## AlBN2 (P3m1): biaxial strain in the (10-10) plane required for a specified strain normal to the plane

Target: a strain normal to the plane of -1.4 % for AlBN2 (P3m1), within 0.2 %. Setting varied: biaxial strain in the (10-10) plane. Each run is calculated with PBEsol in Quantum ESPRESSO. Calculations can be performed at -2.4, -1.2, +1.2 and +2.4 % only.

The search starts at -2.4 %, where the result is 2.0 %. It is known that a crystal that is stretched in a plane usually gets thinner across it. As the value so far is too high, -1.2 % is the appropriate next setting. It yields 0.9 %. Drawing a straight line through the last two results puts the target near +1.3 %. The next run uses +1.2 % and gives -0.7 %. From the last two runs, a linear estimate places the target at about +2.2 %. At +2.4 %, the nearest setting available, the result is -1.4 %. This value is close enough to the target, and the search stops here.